Which of 10 crystals of space group P6/mmm has a Debye temperature of 438 K within 20 K is determined by PET-MAD-S 1.6 calculations in UPET 0.3.1, one candidate at a time. The candidates, with their known mean atomic mass:

| candidate | mean atomic mass (u) |
|---|---|
| MoB2 | 39.19 |
| SrHg2 | 162.93 |
| WS2O | 65.99 |
| NaZn3Al | 49.22 |
| SrCaPt10 | 173.21 |
| Li2Ag | 40.58 |
| BaSb2 | 126.95 |
| Ti4Al3 | 38.92 |
| Ta4Cu3 | 130.63 |
| LaIr3Pb2 | 188.33 |

The choice is guided by earlier results for crystals of space group P6/mmm: where the mean atomic mass is higher, the Debye temperature is mostly lower. First, Ta4Cu3 is calculated: 362 K. This is too low, so a crystal with a lower mean atomic mass is next: BaSb2, at 126.95 u. It gives 144 K. The result for BaSb2 moved away from the target, against the rule of thumb, so the mean atomic mass does not decide alone. The search continues. To raise the result, MoB2 is chosen for its lower mean atomic mass of 39.19 u. It gives 700 K. A straight line through the last two results puts the target at a mean atomic mass of about 80.54 u. Of those left, WS2O comes nearest (65.99 u) and gives 432 K. This is within tolerance of the target, 438 K, so this crystal is the one sought. The search took four runs.